The aim is to find, among 9 crystals that contain boron, one with a density of states near the Fermi level of 0.571 states/eV per atom, within 0.020 states/eV per atom. We calculate the density of states near the Fermi level for one candidate at a time with PW91 in GPAW. The crystal structures were relaxed with PBEsol before these calculations.

For each candidate, the mean atomic mass is already available:

```
candidate	structure	mean atomic mass (u)
MnMoB2O6	R-3	26.9
W2B	I4/mcm	126.2
FeCoB	Fmmm	41.9
BSbN2	P3m1	40.1
MgBC	P-6m2	15.7
Mn2AlB2	Cmmm	31.7
VMnB2O6	R-3	22.3
LaB6	Pm-3m	29.1
VB2	P6/mmm	24.2
```

Among crystals that contain boron, a higher mean atomic mass has mostly gone with a higher density of states near the Fermi level in earlier results, and the search uses that as a guide.

The first candidate is BSbN2, with a density of states near the Fermi level of 0.232 states/eV per atom. Since that is too low, we pick W2B, whose mean atomic mass is higher at 126.2 u. Its result is 0.574 states/eV per atom. This crystal is the one we were after, and the search ends.